Pressure as a control on the lattice parameter a of TiAl (P4/mmm)

We ask at which pressure the lattice parameter a of TiAl (P4/mmm) reaches 2.762 Å, within 0.006 Å, and answer this with calculations using vdW-DF-cx in VASP 6.6.1. Runs are available at 0, 5, 10, 15 and 20 GPa and at no other settings.

At 10 GPa, the first calculation yields 2.733 Å.

The search now has a value that is too low. Because pressure usually shortens the lattice parameters, it turns to 5 GPa, and this run produces 2.764 Å. The value now falls within the tolerance, which ends the search after two runs.